At what strain along [0001] under uniaxial stress does the volume per atom of Mg3Zn2O5 (R-3m) reach 9.402 Å³, within 0.010 Å³? Calculations with rigid-ion Morse in LAMMPS 22 Jul 2025 were used to find out. Bear in mind that we can only look at -3, -1.5, 0, +1.5 and +3 %, since those are the settings for which runs can be done here.

At 0 %, the starting point, the result is 9.334 Å³. The value so far is too low. Since stretching a crystal usually gives it more volume, the next setting to try is +1.5 %, which gives 9.409 Å³. The search is finished: the result lies within the tolerance, reached in two runs.